### Finding the biaxial strain in the (001) plane that gives GaIn3TeSe3 (Pm) a chosen minimum direct gap

The biaxial strain in the (001) plane is varied until the minimum direct gap of GaIn3TeSe3 (Pm), calculated with PBE0@PBE in GPAW 26.7.0, lies within 0.02 eV of 1.84 eV. These calculations use structures previously relaxed with r2SCAN+D3(BJ). Calculations are available only at -2.25, -1.5, -0.75 and 0 %.

The first result, at 0 %, is 1.52 eV. Too low at the end of the range: the first run leaves only one side to search. Running -0.75 % next gives 1.70 eV. A linear estimate from the last two runs puts the target near -1.33 %. The closest available setting is -1.5 %, which gives 1.85 eV. This is within the tolerance, so the search ends after three runs.